### Worked example: tuning the strain normal to the plane of HfMn2 (P6_3/mmc) through the biaxial strain in the (11-20) plane

Problem: at which biaxial strain in the (11-20) plane does the strain normal to the plane of HfMn2 (P6_3/mmc) reach 1.879 %, within 0.300 %? We answer this with PET-MAD-S 1.6 calculations in UPET. Calculations are available only at the following settings: -2, -1, +1 and +2 %.

At -2 %, the first result is 2.699 %.

The value so far is too high. Because a crystal that is stretched in a plane usually gets thinner across it, the next setting should lie on the side this indicates, so we try +1 %. It gives -1.245 %.

Drawing a straight line through the last two points gives an estimate of about -1.4 %. We run the nearest setting, -1 %, and get 1.369 %.

No setting meets the target of 1.879 %. Its value falls between the results for -2 % and -1 %, which are neighbours, but both miss it. Of the two, -1 % comes closest at 1.369 %, and linear interpolation places the target at about -1.4 %.